For Se (P3_121), what strain along [0001] under uniaxial stress gives a band gap of 0.226 eV within 0.020 eV? Calculations with PBE+D3(BJ), done in Quantum ESPRESSO, will tell us. Only a fixed set of settings is available for the runs, namely -1, 0, +1 and +2 %.

At 0 %, the starting point, the calculation yields 0.450 eV. That is higher than we want. One run alone does not show which way the setting should change, so a second run follows at +2 %, giving 0.233 eV. That is close enough to the target of 0.226 eV, and no further runs were needed. In total the search took two runs.